This section describes a search among 10 crystals of the NiAs type for a lattice parameter a of 4.4787 Å, within a tolerance of 0.0500 Å. Each candidate was calculated in turn with AM05 as implemented in SIESTA. The mean atomic mass of every candidate is known in advance and is listed below.

```
candidate  mean atomic mass (u)
MgTe                      75.95
NiP                       44.83
PbTe                     167.40
MnBi                     131.96
PbSe                     143.09
NbTe                     110.25
PbS                      119.63
CoP                       44.95
PtSb                     158.42
AlN                       20.49
```

Among crystals of the NiAs type, a higher mean atomic mass mostly goes with a larger lattice parameter a, according to earlier results. This guides which candidate to try next.

For the first candidate, NiP, the calculation yields a lattice parameter a of 3.4043 Å. This is too low, so the next candidate should have a higher mean atomic mass. We chose PbSe, with a mean atomic mass of 143.09 u, which gives 4.2558 Å. This is below the target, so we turned to PbTe, whose mean atomic mass of 167.40 u is higher. Its result is 4.4920 Å. This crystal therefore meets the requirement, and no further candidates need to be calculated.